# W3Se5S (single layer): reaching a target mean nearest-neighbour distance by varying the biaxial strain in its plane

The aim is a mean nearest-neighbour distance of 2.494 Å for W3Se5S (single layer), within 0.001 Å, by changing the biaxial strain in its plane. Each setting was calculated with PET-OMat-S, using UPET 0.3.1. Keep in mind that we can only run the calculations at 0, +0.5, +1 and +2 %, so the answer has to be one of those settings.

The first run, at 0 %, gives 2.490 Å. The current result is too low, and stretching a crystal usually moves its atoms apart. Putting those two together, the next setting to try was +0.5 %. It gave 2.494 Å. That is close enough to 2.494 Å, so no further runs were needed.